Goal: a mean nearest-neighbour distance of 2.036 Å ± 0.001 Å for PdGeO2 (R-3m), by varying the biaxial strain in the (0001) plane. Calculations: MACE-MPA-0, MACE. The calculations can be run at -2.4, -1.2, 0, +1.2 and +2.4 % and at no other setting.

A first run at +2.4 % yields 2.052 Å. Value too high. Since stretching a crystal usually moves its atoms apart, next: +1.2 %, giving 2.046 Å. The last two runs, joined by a straight line, point to about -0.8 %. At -1.2 %, the closest available, the result is 2.036 Å. This is within the tolerance of the target, so the search ends.